### Which thickness of a film with (101) faces yields the wanted surface energy for IrO2 (rutile)

Task: find the thickness of a film with (101) faces at which the surface energy of IrO2 (rutile) reaches 1.729 J/m², within 0.004 J/m². Calculations with MACE-MPA-0 in MACE answer this. The available settings are 5.2, 7.7, 10.3 and 12.9 Å, and nothing in between can be run.

Run one: 12.9 Å, giving 1.737 J/m². Already at an end of the range, the first run gave a value that is too high. That leaves settings on one side only. Next is 7.7 Å, which gives 1.687 J/m². Between 7.7 Å and 12.9 Å the value crosses the target. A run at 10.3 Å, which lies between, gives 1.728 J/m². Here the search ends, since the result is within the tolerance.